**Setting the mean nearest-neighbour distance of Fe2CoNiB4 (Pm) by shear strain between [100] and [010]**

This search uses PET-OMat-S in UPET 0.3.1 to find out at which shear strain between [100] and [010] the mean nearest-neighbour distance of Fe2CoNiB4 (Pm) comes to 1.9513 Å, within 0.0008 Å. For this, the options are 0, +1.2, +2.4 and +3.6 %, with nothing outside that list.

Run one is at +3.6 % and comes out at 1.9462 Å. Run one used an extreme setting, and its value was too low. That leaves settings on one side only, and +1.2 % comes next, giving 1.9570 Å.

A linear estimate from the last two runs points to about +2.5 %. The closest setting we can use is +2.4 %, and it gives 1.9515 Å. This result is within tolerance, and the search is done.

Here are all the runs from above, in the order they were carried out.

```
strain (%)	mean nearest-neighbour distance (Å)
3.6	1.9462
1.2	1.9570
2.4	1.9515
```